**A search among crystals of space group R3m that contain selenium for a given minimum direct gap**

This search covers 8 crystals of space group R3m that contain selenium. We seek a minimum direct gap of 1.0 eV within 0.1 eV. Each candidate is calculated in turn with r2SCAN in GPAW. Structural relaxation was done separately, with PBE. Below, each candidate appears with its known mean atomic mass.

| candidate | mean atomic mass (u) |
|---|---|
| SnPbTeSe | 133.12 |
| MgHgTeSe | 107.87 |
| Cd2SeS | 83.96 |
| Zn2SeS | 60.45 |
| ZnCdSe2 | 83.93 |
| MgZnSe2 | 61.91 |
| CdPbTeSe | 131.55 |
| Pb2SeS | 131.36 |

In earlier results for crystals of space group R3m that contain selenium, a smaller minimum direct gap mostly comes with a higher mean atomic mass. Candidates are chosen with this in mind.

We start with MgZnSe2. It gives 2.1 eV. Since the value is too high, we try MgHgTeSe. Its mean atomic mass of 107.87 u is higher. The result is 0.3 eV. By a straight line through the last two points, the target lies near a mean atomic mass of 90.00 u. We take Cd2SeS, with 83.96 u, and obtain 1.0 eV. This is the crystal sought. In total, three runs were made.